Which of 11 crystals that contain indium has a band gap of 3.51 eV, within 0.07 eV? We calculate the band gap one candidate at a time with HISS+SOC in the unnamed code. The candidates and their known mean atomic masses are as follows.

| candidate | mean atomic mass (u) |
|---|---|
| Al5In3Sb4As4 (Cm) | 79 |
| Al3Ga2InAs6 (P3m1) | 65 |
| Al2InSb2P (P3m1) | 74 |
| AlIn3Sb4 (P3m1) | 107 |
| In5As4P (Imm2) | 90 |
| AlIn3P4 (P3m1) | 62 |
| Al5GaIn2Sb4As4 (P1) | 76 |
| Al5Ga2InSb4As4 (P1) | 73 |
| Al3Ga2InSb6 (P3m1) | 89 |
| Al3Ga2InP6 (P3m1) | 43 |
| Al3Ga2InN6 (P3m1) | 35 |

The choice is guided by earlier results for crystals that contain indium: where the mean atomic mass is higher, the band gap is mostly smaller.

First up is AlIn3Sb4: 0.86 eV. Below target, so we choose a lower mean atomic mass. Al3Ga2InP6 (43 u) gives 2.19 eV. The value lies below the target. Next is Al3Ga2InN6, whose mean atomic mass of 35 u is lower, and it gives 3.49 eV. The search is therefore over: this crystal meets 3.51 eV.